**Which value of the biaxial strain in the (001) plane brings AlGa5N6 (Cm) to the wanted volume per atom**

I wanted to find the biaxial strain in the (001) plane at which AlGa5N6 (Cm) has a volume per atom of 11.20 Å³ (tolerance 0.03 Å³), so I ran VASP with PBEsol at several settings. The settings available to me are -3.6, -2.4, -1.2 and 0 %, and nothing in between.

I began with -3.6 %, which gave 10.70 Å³.

The value so far was too low. Since stretching a crystal usually gives it more volume, I knew which side to go to, and the next run at -2.4 % gave 10.87 Å³.

Following a straight line through the last two results, I expected the target near -0.1 %. So I tried 0 %, the nearest setting, and got 11.21 Å³.

This is close enough to 11.20 Å³, and the search ended with that run.